The question is which of 8 crystals of space group P-42m that contain oxygen has a band gap of 4.738 eV, within 0.100 eV. I calculated the band gap one candidate at a time with r2SCAN in GPAW 26.7.0.

Earlier calculations give the formation energy of each candidate, listed in the table below.

| candidate | formation energy (eV/atom) |
|---|---|
| ZrHf2TiO8 | -3.6386 |
| ZrHf2MoO8 | -3.2904 |
| NaAgO | -0.6673 |
| BaCa3Zr4O12 | -3.5330 |
| ZrTi3O8 | -3.3215 |
| Ba3CaZr4O12 | -3.5574 |
| ZrHf3O8 | -3.7492 |
| Zr3HfO8 | -3.7457 |

Earlier results for crystals of space group P-42m that contain oxygen suggest that the band gap is mostly smaller when the formation energy is higher. That guided my choice.

I began with NaAgO. Its band gap comes out at 1.004 eV.

That is too low. The next candidate has a lower formation energy. It is ZrHf2MoO8, at -3.2904 eV/atom, and it gives 1.861 eV.

To bring the value up, ZrHf3O8 is chosen for its lower formation energy (-3.7492 eV/atom). Result: 4.995 eV.

A straight line through the last two results puts the target at a formation energy of about -3.7116 eV/atom. Of the candidates left, Zr3HfO8 comes nearest with -3.7457 eV/atom, and it gives 4.763 eV.

This is the one, and the search ends here.